Which strain along [110] under uniaxial stress gives CuO (P4_2/mmc) a uniaxial stress of -0.272 GPa? The tolerance is 0.040 GPa. Runs with r2SCAN in the unnamed plane-wave code settle this. Only the settings -2, -1, +1 and +2 % are available for runs.

The first run, at -2 %, gives -0.372 GPa.
The value so far is too low. It is known that more stretching needs more tensile stress. The next setting is chosen on the side this points to. That setting is -1 %. It gives -0.189 GPa.
The settings -2 % and -1 % are neighbours among those available. The target of -0.272 GPa lies between their results. Neither result is within the tolerance. The closer of the two is -1 %, with -0.189 GPa. A straight line between the two results reaches the target at about -1.5 %.